The target is an ionisation energy of 5.556 eV, within 0.100 eV. The candidates are 15 films that contain germanium. Each run uses PBE in VASP on one candidate. Earlier calculations give the band gap for every candidate. They are listed below.

| candidate | crystal structure | film | band gap (eV) |
|---|---|---|---|
| GePb3C2(11-20) | P3m1 | 4.0 Å | 0.50 |
| Si3Ge2(100) | C2/m | 17.1 Å, H-capped | 0.84 |
| GeSnO4(010) | P2_1/c | 9.4 Å | 1.49 |
| HfGeO4(001) | I4_1/a | 5.3 Å | 3.22 |
| Hf2Ge3O10(001) | – | 7 Å, Hf at the surface | 1.41 |
| Ti2Ge3O10(001) | – | 7 Å, Ti at the surface | 1.55 |
| MgGeO3(0001) | R-3 | 9.3 Å | 3.64 |
| HgGeAsN(11-20) | P3m1 | 7.7 Å | 0.94 |
| Ge2Sn(11-20) | P-3m1 | 6.4 Å, H-capped | 0.91 |
| Mg2GeSe3(11-20) | P-3m1 | 3.9 Å | 2.07 |
| ZnGeSeC(11-20) | R3m | 5.3 Å | 0.32 |
| SiGe5(11-20) | P3m1 | 6.0 Å, H-capped | 1.26 |
| Si2Ge(001) | C2/m | 22.5 Å, H-capped | 0.54 |
| LiGeBO4(100) | I-4 | 9.1 Å | 3.29 |
| Si3Ge(010) | P2_1/m | 3.9 Å, H-capped | 2.82 |

For films that contain germanium, earlier results link band gap and ionisation energy. A higher value of one mostly comes with a higher value of the other. The choice of candidates follows this. Candidate 1 is MgGeO3(0001), with an ionisation energy of 5.795 eV. The value is above the target. The next candidate should have a smaller band gap. LiGeBO4(100) has 3.29 eV, and it gives 7.171 eV. For LiGeBO4(100), the value went the wrong way. The band gap alone does not decide the outcome. The search continues. To lower the result, a candidate with a smaller band gap is needed. Mg2GeSe3(11-20), at 2.07 eV, gives 5.649 eV. This value is close enough to the target. No further crystal is checked.